Finding a crystal with a given effective hole mass among crystals that contain gallium

Here it is shown how one of 14 crystals that contain gallium can be found with an effective hole mass within 0.070 mₑ of 0.605 mₑ. Each calculation is made with LDA in SIESTA 5.4.2 and covers a single candidate. Before these calculations, the crystal structures had been relaxed with r2SCAN. The table below gives the minimum direct gap for each candidate, as obtained in earlier calculations.

| candidate | structure | minimum direct gap (eV) |
|---|---|---|
| Ga3InP4 | P-4m2 | 1.26 |
| Al4Ga2Sb5As | Cm | 0.42 |
| AlGa4In3P8 | Pm | 0.96 |
| Ga5InN6 | P3m1 | 0.80 |
| AlGa3O6 | R3 | 3.48 |
| Al4GaP4N | Imm2 | 0.60 |
| GaAlN2 | Cm | 3.10 |
| Ga5As4P | R3m | 0.50 |
| ScGa2In3N6 | C2 | 1.28 |
| Al4GaP5 | Imm2 | 1.48 |
| Ga4Br7 | R-3m | 1.99 |
| Al3GaInP5 | R3m | 1.27 |
| AlGa6As5P2 | R3m | 0.75 |
| Ga4Cl7 | R-3m | 2.99 |

Among crystals that contain gallium, a larger minimum direct gap has mostly been found together with a larger effective hole mass in earlier results. The search is guided by this rule.

To begin with, the effective hole mass of Al4GaP4N is calculated. It is 0.423 mₑ. The result lies below the target. For this reason Ga5InN6 is taken next, as its minimum direct gap is larger (0.80 eV). A value of 0.475 mₑ is obtained. From the last two results, a straight line suggests a minimum direct gap of about 1.30 eV. The candidate closest to this is ScGa2In3N6, with 1.28 eV, and a value of 0.631 mₑ is found. This result lies within the tolerance, and the search among the crystals is stopped here after three runs.